This section searches for the biaxial strain in the (001) plane that gives ScFeRh (Imma) a density of 7.389 g/cm³, within 0.020 g/cm³, using PBE in VASP 6.6.1. In this workflow the setting can take the values -3, -1.5, 0, +1.5 and +3 % and nothing in between.

A first run at 0 % yields 7.289 g/cm³. So far the result is too low, and stretching a crystal usually lowers its density. The search therefore moves to -3 %, on the side that corrects this, and obtains 7.506 g/cm³. Fitting a straight line to the last two runs places the target at about -1.4 %. We take -1.5 %, the nearest available setting, which yields 7.396 g/cm³. The result is within the tolerance, which ends the search.